Calculations with MACE-MPA-0 in MACE are used to find the pressure at which CaCO3 (R-3c) has a mean nearest-neighbour distance of 1.5090 Å, to within 0.0009 Å. No settings other than 0, 2, 4 and 6 GPa were considered in the runs.

The search is started at 4 GPa, which gives 1.5034 Å. So far the value is too low. 2 GPa is tried next, since pressure usually brings the atoms closer together. It gives 1.5091 Å. This is within the tolerance, and the search is ended.